### Si3Ge4Sn (P-43m): choice of biaxial strain in the (001) plane for a target in-plane stress

Question: which biaxial strain in the (001) plane brings the in-plane stress of Si3Ge4Sn (P-43m) to 2.27 GPa, within 0.20 GPa? Method: PBE in CP2K 2026.2. Runs are available only at -2, -1, +1 and +2 %.

At −1 %, the first result is −1.29 GPa.

The value so far is too low. It is known that more stretching needs more tensile stress. The next setting is therefore +1 %. It gives 1.19 GPa.

The next setting comes from a straight line through the last two runs, which gives about +1.9 %. The nearest available choice is +2 %. The run there gives 2.21 GPa.

The result meets the target within the tolerance. No further runs are needed.

Each run from the text above appears in the following table. Rows follow the order of the runs.

```
strain (%)  in-plane stress (GPa)
−1                          −1.29
1                            1.19
2                            2.21
```